**A search over crystals of space group P-62m for a given elastic constant C44**

Which of these 11 crystals of space group P-62m has an elastic constant C44 of 102.1 GPa, within 3.0 GPa? To find out, I calculate the elastic constant C44 for one candidate at a time with SevenNet-l3i5 in SevenNet. Earlier calculations give the mean nearest-neighbour distance for every candidate, as follows:

| candidate | mean nearest-neighbour distance (Å) |
|---|---|
| Zr3Al3Ag2Pd | 2.7023 |
| Mg4AsI5 | 2.7301 |
| Sc3TiO6 | 1.9731 |
| Ti4P2C | 2.2378 |
| MnCoP | 2.2612 |
| Zr3Al3PdRh2 | 2.7071 |
| Ta6Si2B | 2.5698 |
| Zr3Au4Pb2 | 2.8917 |
| ZrHfMn2Si2 | 2.5332 |
| FeRhSi | 2.4362 |
| ZrCoP | 2.4664 |

In earlier results for crystals of space group P-62m, the ones with a larger mean nearest-neighbour distance were mostly the ones whose elastic constant C44 was lower, and that guided the order of the search.

1. The first calculation, for Zr3Al3PdRh2, gave 30.4 GPa.
2. Since the result is below the target, I moved to a smaller mean nearest-neighbour distance and took Ti4P2C (2.2378 Å), which gave 106.9 GPa.
3. A linear estimate from the last two results points to a mean nearest-neighbour distance of about 2.2672 Å. I took MnCoP, the nearest of those left with 2.2612 Å, and got 100.4 GPa.

That matches the target of 102.1 GPa within the tolerance, so this is the crystal I was looking for. It took three runs to find it.